A crystal with a minimum direct gap of 3.82 eV, within a tolerance of 0.10 eV, is sought among 16 crystals that contain nitrogen. Calculations are performed one crystal at a time, with r2SCAN0 in VASP. Prior to these calculations, the structures had been relaxed using r2SCAN.

Known values of the mean atomic mass for all candidates are given in the following table.

```
candidate,structure,mean atomic mass (u)
GaIn2N3,P3m1,57
YAlBN3,P3m1,28
CuAgC4N6,Amm2,25
AlB2PN2,P3m1,18
Sc4Al3N7,R-3m,26
Y6ScBN8,P2/m,44
Ga5InN6,P3m1,46
AlN,P6_3/mmc,20
GaBPN,Pmc2_1,31
ScAlN2,Cm,25
Sc2AlN3,C2/m,26
Sc2InN3,P-3m1,41
AlIn2N3,C2/m,50
Y3InN4,R-3m,55
InAlN2,I-42d,42
Y6ScGaN8,P2/m,48
```

Earlier results for crystals that contain nitrogen show that those with a higher mean atomic mass mostly have a smaller minimum direct gap. This is used to guide the choice of candidates.

Starting with Y3InN4, a value of 3.49 eV was obtained.

As the last result is too low, AlIn2N3, with a lower mean atomic mass (50 u), was calculated next and gave 3.44 eV.

The value obtained for AlIn2N3 runs counter to the rule of thumb, indicating that the mean atomic mass is not all that matters. The search is therefore continued. To bring the value up, the next pick had a lower mean atomic mass. It was Ga5InN6, whose mean atomic mass was 46 u, and the result was 2.80 eV.

Contrary to expectation, Ga5InN6 gave a result further from the target, so the mean atomic mass cannot serve as the sole guide. Further candidates are considered. Being below the target, the result points to a lower mean atomic mass. For YAlBN3 (mean atomic mass 28 u), the calculation gave 3.85 eV.

The target of 3.82 eV is thereby met within the tolerance, and this crystal is identified as the one sought.